The question is at which strain along [1-100] under uniaxial stress the volume per atom of ZrHfN2 (P-6m2) comes to 11.40 Å³, within 0.01 Å³. The runs use PET-OMAD-S in UPET. The choice of setting is limited to -2.25, -1.5, -0.75 and 0 %.

The search starts at 0 %. The result is 11.53 Å³. The value so far is too high. Since stretching a crystal usually gives it more volume, the next setting is -0.75 %. It gives 11.49 Å³.

From the last two runs, a straight line puts the target at about -2.44 %. At -2.25 %, the closest setting, the run gives 11.40 Å³. The result is close enough to the target. No further run is needed.

All runs described above are given below, in order.

<table>
<tr><th>strain (%)</th><th>volume per atom (Å³)</th></tr>
<tr><td>0</td><td>11.53</td></tr>
<tr><td>-0.75</td><td>11.49</td></tr>
<tr><td>-2.25</td><td>11.40</td></tr>
</table>